## How the biaxial strain in the (001) plane sets the density of Al2CuRu (Amm2)

The aim here is to find the biaxial strain in the (001) plane at which Al2CuRu (Amm2) has a density of 7.04 g/cm³, to within 0.01 g/cm³, using PBEsol in VASP 6.6.1. We can run calculations at -3, -2, -1 and 0 %, and at no other settings.

We start at 0 %, which gives 6.94 g/cm³. So far the value is too low. Since stretching a crystal usually lowers its density, the next run moves to the side that this points to, with -2 %, and gives 7.04 g/cm³. With the result inside the tolerance around the target of 7.04 g/cm³, the search is complete.